### Picking from films that contain indium a crystal with the right electron affinity

Here is the search for an electron affinity of 3.54 eV, within 0.06 eV, among 10 films that contain indium. The electron affinity was calculated for one candidate at a time, with HSE06 in VASP. I should mention that the crystal structures were relaxed beforehand with PBEsol, not with the method used here.

For each candidate, the band gap is known from earlier work, and I've listed it below.

```
candidate         crystal structure    film  band gap (eV)
In3Sb2As(010)                  Imm2   6.8 Å          0.819
In3SbAsP(010)                    Cm   8.7 Å          1.679
In3As2P(11-20)                 P3m1   4.3 Å          2.256
Ga4InP5(11-20)                  R3m   3.9 Å          2.530
InCuSe2(110)                  I-42d  10.2 Å          1.471
CuInS2(110)                   I-42d   7.8 Å          1.763
AlInCu2O4(11-20)              P-3m1   7.7 Å          1.541
YAl2InN4(11-20)                 R3m   7.8 Å          1.748
InSb(11-20)                wurtzite   9.2 Å          1.595
ScInN2(010)                    Pmmn   9.1 Å          2.405
```

Among films that contain indium, a larger band gap usually goes with a smaller electron affinity, at least in earlier results. That steered which candidates I picked.

For AlInCu2O4(11-20), the first candidate, the electron affinity came out as 3.75 eV. Since the result is above the target, I picked In3SbAsP(010), whose band gap is larger, at 1.679 eV. It came out at 3.59 eV. So the answer is In3SbAsP(010), at 3.59 eV, found in two runs.